Target: basal-plane phonon-limited resistivity at 300 K equal to 33.26 μΩ cm within 0.70 μΩ cm, among 8 crystals of space group I4/mmm. Method r2SCAN, code unnamed, one candidate per run. Each candidate already has a calculated Drude plasma energy from earlier work. These are the values:

<table>
<tr><th>candidate</th><th>Drude plasma energy (eV)</th></tr>
<tr><td>TaNi2Si2</td><td>4.06</td></tr>
<tr><td>Al4CuMo</td><td>4.38</td></tr>
<tr><td>HfNi2Si2</td><td>5.50</td></tr>
<tr><td>Al4CuW</td><td>4.52</td></tr>
<tr><td>NbNi2Si2</td><td>3.64</td></tr>
<tr><td>InAu2</td><td>8.44</td></tr>
<tr><td>In</td><td>10.64</td></tr>
<tr><td>ZrNi2Si2</td><td>5.36</td></tr>
</table>

For crystals of space group I4/mmm, previous results show a trend: higher Drude plasma energy, mostly lower basal-plane phonon-limited resistivity at 300 K. The choice of candidates follows it.

1. The calculated basal-plane phonon-limited resistivity at 300 K of Al4CuW, the first candidate, is 10.28 μΩ cm.
2. Too low, so next a crystal with a lower Drude plasma energy: NbNi2Si2 (3.64 eV), which gives 32.86 μΩ cm.

That is close enough to 33.26 μΩ cm to be within the tolerance, so this crystal is the one sought.